Calculations with r2SCAN in VASP 6.6.1 were used to find the strain along [100] under uniaxial stress that brought the volume per atom of Al2CuO4 (Imma) to 9.258 Å³, within 0.006 Å³. Settings available for the runs: -3, -2, -1 and 0 %. Nothing in between could be run.

The series began at 0 %, with a result of 9.386 Å³.

The value so far was too high. Since stretching a crystal usually gives it more volume, the next run used −2 %, on the side this pointed to, and gave 9.300 Å³.

Fitting a straight line to the last two runs gave about −3.0 %. The closest setting on hand, −3 %, was run next and gave 9.257 Å³.

This result was close enough to the target of 9.258 Å³, within the tolerance, and the search was finished.